Selecting one of the films that contain silicon by its surface energy

In this section, 11 films that contain silicon were searched for one with a surface energy of 1.600 J/m² to within 0.070 J/m². The runs were made one after another with r2SCAN in GPAW 26.7.0.

Values of the mean nearest-neighbour distance, known for each candidate from earlier work, are given in the table below.

```
candidate      crystal structure    film  mean nearest-neighbour distance (Å)
SiGeO4(100)                 P2_1   4.3 Å                                 1.65
MoSiGe(010)                 Fdd2  11.0 Å                                 2.50
Rb2SiF6(110)               Fm-3m   6.1 Å                                 1.96
HfVSi(100)                P4/nmm   5.4 Å                                 2.57
NbSi2(0001)               P6_222  11.0 Å                                 2.58
TiSiO4(010)               Pmc2_1  15.3 Å                                 1.66
CoSi2(111)              fluorite  15.3 Å                                 2.30
ZnSiAsP(010)                  Cc   3.9 Å                                 2.25
FeSi(110)              CsCl type   5.8 Å                                 2.36
SiGe2C(11-20)               P3m1   5.3 Å                                 2.06
NaAlSi(100)               P4/nmm   6.2 Å                                 2.71
```

For films that contain silicon, earlier work had found that the surface energy tended to be higher when the mean nearest-neighbour distance was larger. This served as a guide in choosing candidates.

The first crystal calculated was SiGe2C(11-20). Its surface energy came out at 1.011 J/m². As the value was below the target, FeSi(110) was calculated next, having a larger mean nearest-neighbour distance, 2.36 Å. It gave 1.982 J/m². By a linear estimate through the last two results, the target lay at a mean nearest-neighbour distance of about 2.24 Å. Of those not yet calculated, ZnSiAsP(010), at 2.25 Å, came closest. It gave 0.690 J/m². A straight line through the last two results put the target at a mean nearest-neighbour distance of about 2.33 Å. Of the candidates left, CoSi2(111) came nearest, at 2.30 Å, and it gave 1.640 J/m². This crystal was therefore the one sought, and the search ended after four runs.